We look for the biaxial strain in the (10-10) plane that brings the volume per atom of Si (P6_3/mmc) to 19.4 Å³ (tolerance 0.1 Å³), calculating with r2SCAN in GPAW 26.7.0. Settings available for runs: -3, -1.5, 0, +1.5 and +3 %. Intermediate values are not covered.

The search begins at 0 %, with a result of 20.2 Å³.
Stretching a crystal usually gives it more volume. With the value so far too high, the search continues at −1.5 %, which yields 19.8 Å³.
From a linear estimate the target lies at about −3.0 %. Running at the nearest setting, −3 %, yields 19.3 Å³.
The result lies within the tolerance, and the search ends after three runs.